For Si (diamond), the goal is a minimum optical phonon frequency of 501.95 cm⁻¹ within 0.20 cm⁻¹, and the strain along [110] under uniaxial stress that gives it is sought through revPBE calculations in Quantum ESPRESSO 7.5. The available settings were limited to -1.5, -0.75, +0.75 and +1.5 %.

The search begins at +1.5 %, with a result of 493.23 cm⁻¹.

A value below the target came from the very first run, which used an extreme setting. Only the settings on the opposite side are left, and +0.75 % is tried next, giving 497.24 cm⁻¹.

The last two runs, joined by a straight line, point to about -0.13 %. The run is made at -0.75 %, the nearest available setting, with a result of 501.47 cm⁻¹.

Moving in the right direction but falling short, the search continues at -1.5 %, which gives 502.03 cm⁻¹.

Here the target of 501.95 cm⁻¹ is met within the tolerance, after four runs in total.